# Which of the crystals that contain arsenic has the wanted longitudinal speed of sound

Let's find which of 8 crystals that contain arsenic reaches a longitudinal speed of sound of 4.8 km/s, within 0.1 km/s. The longitudinal speed of sound of each candidate comes from PET-OMat-S+D3(BJ) in UPET 0.3.1, one at a time.

We can start from what earlier calculations tell us, namely the volume per atom of each candidate:

| candidate | volume per atom (Å³) |
|---|---|
| Al2In2SbAsP2 (Pm) | 25.5 |
| Al4AsP3 (Amm2) | 20.8 |
| Al3In3Bi3As2P (Cm) | 29.7 |
| Al4GaInSb2As4 (Cm) | 25.6 |
| MgGeAs2 (Pna2_1) | 24.6 |
| In3As2P (P6_3mc) | 27.6 |
| AlGa7As6P2 (R3) | 20.3 |
| Al2AsP (Pmn2_1) | 21.5 |

We can lean on what is known for crystals that contain arsenic. There, those with a larger volume per atom have mostly shown a lower longitudinal speed of sound, and this guides the choice.

So we try In3As2P first, and the longitudinal speed of sound is 4.1 km/s. The result is below the target, so we pick a crystal with a smaller volume per atom, namely Al4GaInSb2As4 at 25.6 Å³, and get 4.8 km/s. This result falls within the tolerance, which makes this crystal the one being looked for.